The question here is which of 10 films with (100) faces has an ionisation energy of 4.7 eV, within 0.1 eV, with the ionisation energy calculated for one candidate at a time at the PBE level in VASP 6.6.1.

Earlier calculations provide the band gap for every candidate, as summarised below.

| candidate | crystal structure | film | band gap (eV) |
|---|---|---|---|
| BaSrZr2O6(100) | I-42m | 8.8 Å | 3.57 |
| SiGe2(100) | Pmn2_1 | 6.0 Å, H-capped | 1.48 |
| GaIn2As2P(100) | I-4m2 | 4.2 Å | 1.31 |
| Zn5TeSe2S2(100) | I-4m2 | 6.1 Å | 1.46 |
| BaClF(100) | P4/nmm | 8.9 Å | 5.14 |
| Al2Ga3As3P2(100) | Imm2 | 4.0 Å | 1.88 |
| YAl3N4(100) | C2/m | 19.8 Å | 1.15 |
| NaZnSb(100) | P4/nmm | 4.5 Å | 0.35 |
| Si2Ge3Sn(100) | I-4m2 | 8.2 Å, H-capped | 0.88 |
| Na2LiCo3O6(100) | C2/m | 6.3 Å | 0.35 |

Earlier results for films with (100) faces point to a common trend: where the band gap is larger, the ionisation energy is mostly higher as well. This relation guided the choice of candidates.

The search starts with BaSrZr2O6(100), for which the calculation gives 5.7 eV. Because the last value is too high, Al2Ga3As3P2(100) is chosen next for its smaller band gap of 1.88 eV, yielding 5.5 eV. As the result exceeds the target, the search turns to a crystal with a smaller band gap, namely Si2Ge3Sn(100) (0.88 eV), and obtains 4.4 eV. On a linear estimate from the two latest results, the target corresponds to a band gap of roughly 1.15 eV, so YAl3N4(100) (1.15 eV), the closest of those left, is calculated next and yields 3.6 eV. The value for YAl3N4(100) departs from the target rather than approaching it, a reminder that the band gap is not the only factor involved. As the result falls short of the target, the search turns to a crystal with a larger band gap, namely SiGe2(100) (1.48 eV), and obtains 4.7 eV. This value matches the target of 4.7 eV within the tolerance, so this crystal is the one sought.